Of 9 crystals of space group R3m that contain arsenic, the aim was to identify one with a minimum optical phonon frequency of 68.9 cm⁻¹, to within 1.0 cm⁻¹. The minimum optical phonon frequency was obtained with PET-OMat-S in UPET, candidate by candidate. Values of the bulk modulus for all candidates came from earlier calculations and are shown below.

```
candidate     bulk modulus (GPa)
In3B2As5                    60.9
Al3In2SbAs4                 54.4
K4CdAsP                     15.3
AlIn3SbAs3                  46.8
In5AsP4                     55.8
B5Sb3As2                   106.2
Al5AsP4                     79.0
Ga5AsP4                     72.1
Al2In3Sb2As3                46.9
```

In selecting candidates, I relied on the trend found earlier for crystals of space group R3m that contain arsenic: those with a higher bulk modulus mostly showed a higher minimum optical phonon frequency.

The search began with In5AsP4, which gave 35.3 cm⁻¹. To bring the value up, the search moved to a higher bulk modulus: B5Sb3As2, with 106.2 GPa, gave 69.1 cm⁻¹. The search therefore ended with this crystal, which came within the tolerance of the target.